## Which pressure brings Nb2VN3 (P-3m1) to the wanted density?

The task is to find the pressure that brings the density of Nb2VN3 (P-3m1) to 7.88 g/cm³, within 0.01 g/cm³. Calculations with PBEsol in VASP answer it. We restrict the search to 0, 1.5, 3 and 6 GPa, since the setup allows runs at these settings only.

Our first run uses 0 GPa and returns 7.85 g/cm³. The result so far is too low. Since pressure raises the density, the search moves to 3 GPa, which gives 7.92 g/cm³.

A linear estimate from the last two runs puts the target near 1.3 GPa. We run the nearest available setting, 1.5 GPa, and get 7.88 g/cm³. That meets the tolerance, and the search for 7.88 g/cm³ ends here.